Which of 10 crystals of two elements has an electronic permittivity of 8.342, within 0.200? To answer this, the electronic permittivity was calculated one candidate at a time using PBEsol in Quantum ESPRESSO. These calculations start from crystal structures which had been relaxed with PBE beforehand.

The table below gives the band gap for each candidate, taken from earlier calculations.

| candidate | band gap (eV) |
|---|---|
| TiO2 (P6_222) | 3.32 |
| HfO2 (Pca2_1) | 4.37 |
| AlP (zinc blende) | 1.49 |
| BaC2 (I4/mmm) | 1.54 |
| TiO2 (P4_2/mnm) | 1.81 |
| TiO2 (I4_1/amd) | 2.07 |
| BeO (wurtzite) | 7.33 |
| BN (zinc blende) | 4.28 |
| SiO2 (Fd-3m) | 5.45 |
| SiO2 (I-42d) | 5.72 |

Previous results for crystals of two elements reveal a tendency for a larger band gap to accompany a lower electronic permittivity, and the candidates were chosen with this in mind.

Starting with TiO2 (I4_1/amd), the electronic permittivity comes out as 6.727. The result is too low, which points to a smaller band gap. The next candidate is therefore BaC2, with a band gap of 1.54 eV, and it gives 3.510. The value for BaC2 moved away from the target instead of toward it, so the band gap is not the whole story, and further candidates were tried. Since the result is too low, I chose a crystal with a smaller band gap next, namely AlP (1.49 eV), and it gives 8.371. Since this result lies within the tolerance, this crystal is the one being looked for, and the search was complete after three runs.